I want the pressure at which H10C15O2 (P-1) has a band gap of 2.294 eV, to within 0.005 eV. The runs are SCC-DFTB+LJ calculations in DFTB+. I did not relax the structures with the method used for these numbers. They were relaxed with r2SCAN+D3(BJ) first. I can only run the calculations at 0, 0.5, 1 and 2 GPa.

First run at 0.5 GPa: 2.271 eV. Too low, and the direction is unknown after one run. Second run at 2 GPa: 2.196 eV. From a straight line through the last two runs the target should lie at about 0.04 GPa. At 0 GPa, the closest I can use, I get 2.292 eV. That is inside the tolerance, and I need no further runs.